### Finding the share of Pb replaced by Sn that gives CsPbI3 (Pnma) the band gap I want

The question is at which share of Pb replaced by Sn the band gap of CsPbI3 (Pnma) reaches 2.080 eV, within 0.006 eV, and PBE calculations in VASP are used to find it. Only 0, 25, 50, 75 and 100 % are available as settings for the runs.

The first run, at 75 %, gives 2.091 eV.

The value is above the target. With only one run there is no way to know which direction helps, so a second calculation at 100 % follows and yields 2.077 eV.

This is close enough to the target of 2.080 eV, and the search ends after two runs.

If the value is to be 2.080 eV exactly, interpolation between the runs gives about 94.6 %.